We look for the strain along [001] under uniaxial stress that brings the transverse strain of CaWO4 (I4_1/a) to 0.312 % within 0.060 %, using PBEsol in SIESTA 5.4.2. Only -3, -1.5, +1.5 and +3 % are available as settings for the runs.

At +3 %, the first calculation yields −0.610 %.

We know that a crystal that is stretched in one direction usually shrinks across it. With the current value too low, this points to −1.5 %, which yields 0.325 %.

That is close enough to the target 0.312 %, and the search ends. It takes two runs in total.

Interpolating between the runs, exactly 0.312 % would occur at about −1.44 %.